# Search across crystals that contain nitrogen for a given formation energy

This workflow searches 8 crystals that contain nitrogen for a formation energy of -1.371 eV/atom, accepting results within 0.030 eV/atom. Each candidate is calculated in turn with r2SCAN+D3(BJ)-ATM+SOC in the unnamed plane-wave code. The candidates and their mean nearest-neighbour distance, as found in earlier calculations, are as follows.

```
candidate  structure  mean nearest-neighbour distance (Å)
Nb4CN2         I-4m2                                 2.17
Ti4CN2         I-4m2                                 2.07
Ta2NbN3          R32                                 2.22
Zr4CN2         I-4m2                                 2.26
Hf4CN2         I-4m2                                 2.23
InB5N6          P3m1                                 1.62
TaNb2N3          R32                                 2.22
ScB5N6          P3m1                                 1.55
```

For crystals that contain nitrogen, earlier calculations indicate that a lower formation energy mostly accompanies a larger mean nearest-neighbour distance. The candidates are ranked accordingly.

The search starts with Zr4CN2. Its formation energy comes out at -1.463 eV/atom.

The last result is short of the target, so the search moves to Ta2NbN3, which has a smaller mean nearest-neighbour distance (2.22 Å). It returns -1.379 eV/atom.

With this result inside the tolerance, the crystal sought has been found.